The aim is to find the pressure at which Cu3GeO4 (Cm) has a lattice parameter b of 3.91 Å, within 0.01 Å. Each run is a rev-vdW-DF2 calculation in VASP 6.6.1. Calculations are limited to 0, 3, 6 and 12 GPa.

At 6 GPa, the result is 4.00 Å. Too high. To find the direction, a second run follows at 12 GPa, giving 4.12 Å. Wrong direction. The next run, at 3 GPa, lies on the opposite side and yields 3.94 Å. The direction was right, but the step was too short. Continuing to 0 GPa gives 3.91 Å. This matches the target within tolerance. Four runs in total.